For SiC (wurtzite), at which thickness of a hydrogen-capped film with (10-10) faces does the electron affinity come to 1.56 eV within 0.04 eV? This is settled by PBE0@PBE calculations in GPAW 26.7.0. The geometries used here come from an earlier relaxation with PBEsol. Only 5.3, 8, 10.7 and 13.3 Å are on offer as run settings.

First run at 5.3 Å: 0.95 eV. As the opening run used the end-most setting and the result was too low, the search can only go one way from here. 10.7 Å gave 1.56 eV. This meets the target of 1.56 eV to within the tolerance, and the search ends.